The task is to find the pressure that brings the band gap of K3LiO2 (Pn-3m) to 2.002 eV, within 0.030 eV. Calculations with WC in FLEUR answer it. A relaxation with r2SCAN provides the crystal structures for these calculations. We restrict the search to 0, 4, 8, 12 and 16 GPa, since the setup allows runs at these settings only.

We begin with a run at 0 GPa, which gives 1.601 eV. Because the first run starts at the end of the available range and falls short of the target, the search continues only on the remaining side. Setting 4 GPa follows and yields 1.831 eV. The last two runs define a straight line that meets the target at roughly 7.0 GPa. We take 8 GPa, the nearest available setting, and obtain 2.001 eV. This falls within the tolerance, which completes the search in three runs.